Finding the pressure at which Nb (bcc) reaches a target product of resistivity and mean free path

The product of resistivity and mean free path of Nb (bcc) is to reach 3.84 ×10⁻¹⁶ Ω m², within 0.01 ×10⁻¹⁶ Ω m², by a suitable choice of pressure. Calculations with MS2 in VASP find it. The search is restricted to 0, 4, 8 and 16 GPa, since no other settings can be run.

At 0 GPa, the first run gives 3.91 ×10⁻¹⁶ Ω m². Too high already at the end setting: this leaves only the settings on one side. Trying 4 GPa next gives 3.84 ×10⁻¹⁶ Ω m². This matches 3.84 ×10⁻¹⁶ Ω m² within the tolerance, which ends the search.